For Sr2NbFeO6 (P4/mmm), the density depends on the biaxial strain in the (110) plane. We look for the setting that gives 5.08 g/cm³, within 0.01 g/cm³, using MACE-MPA-0 in MACE 0.3.16. The available settings are limited to 0, +1.5, +3 and +4.5 %. Other settings cannot be computed.

We start at 0 %. The result is 5.28 g/cm³.

Here the result is too high. Since stretching a crystal usually lowers its density, we can tell where to look rather than guess. The next run uses +1.5 %, and it yields 5.18 g/cm³.

A straight line through the last two runs reaches the target at about +3.0 %. The nearest available setting is +3 %, which gives 5.08 g/cm³.

We are now within the tolerance, and the search is complete.

The table below lists every run described above, in the order in which it was made.

| strain (%) | density (g/cm³) |
|---|---|
| 0 | 5.28 |
| 1.5 | 5.18 |
| 3 | 5.08 |